A search was made for the biaxial strain in the (0001) plane at which the volume per atom of Zr2Hf2NbN5 (R3m) equals 11.71 Å³ to within 0.02 Å³, using SevenNet-0 as implemented in SevenNet 0.13.0. Only the settings -4.5, -3, -1.5 and 0 % can be examined, as the runs are restricted to these values.

The search begins at 0 %, where the value is 11.82 Å³.

Because stretching a crystal usually gives it more volume, a result that is too high points to the side of the range where -3 % lies, and the run at that setting gave 11.55 Å³.

The straight line connecting the two latest results crosses the target at about -1.2 %, and the nearest available choice, -1.5 %, gives 11.70 Å³.

This is close enough to the target of 11.71 Å³, and the search ended after three runs.